For GeO2 (P3_121), the biaxial strain in the (0001) plane is sought at which the volume per atom equals 13.9 Å³ within 0.1 Å³. The search uses r2SCAN as implemented in the unnamed plane-wave code. Calculations can be run only at the following settings: -3, -1.5, 0, +1.5 and +3 %.

A first calculation at 0 % returns 13.6 Å³. The value so far is too low. Since stretching a crystal usually gives it more volume, the next setting lies on the side this indicates, and +3 % gives 14.2 Å³. On a linear estimate from the two most recent runs, the target lies near +1.5 %. A run at +1.5 %, the nearest available setting, gives 13.9 Å³. This is within tolerance of the target, so the search ends here.

All runs discussed in this section are collected in the table below, in chronological order.

```
strain (%)  volume per atom (Å³)
0                           13.6
3                           14.2
1.5                         13.9
```